Among 9 crystals of space group P-3m1 that contain arsenic, one with a Fermi velocity of 2.66 ×10⁵ m/s, within 0.05 ×10⁵ m/s, is sought. Calculations use PBE in GPAW, for one candidate at a time. The table below gives the known mean atomic mass of each candidate.

```
candidate,mean atomic mass (u)
CoAgAs2,79
VWAs2,96
VMnAs2,64
PtAs2,115
VMoAs2,74
VCrAs2,63
MnCrAs2,64
CoAuAs2,101
CrFeAs2,64
```

The choice follows a trend seen in earlier results for crystals of space group P-3m1 that contain arsenic. Those with a higher mean atomic mass mostly have a higher Fermi velocity. We start with PtAs2. The calculated Fermi velocity is 9.84 ×10⁵ m/s. This is too high. So a crystal with a lower mean atomic mass is next: VCrAs2, with a mean atomic mass of 63 u. It gives 2.67 ×10⁵ m/s. VCrAs2 meets the target with 2.67 ×10⁵ m/s. This took two runs.